This search looks for the share of Hf replaced by Sc that gives HfN (rock salt) a volume per atom of 11.630 Å³, within 0.020 Å³. Each run is a calculation with PET-MAD-S 1.6 in UPET. Runs were possible at a fixed set of values, namely 0, 25, 50, 75 and 100 %.

The first run, at 25 %, gives 11.545 Å³.

Too low, then. One point alone does not reveal the direction, so the next run is at 0 %. It returns 11.620 Å³.

This result is close enough to the target of 11.630 Å³. The search is over after two runs.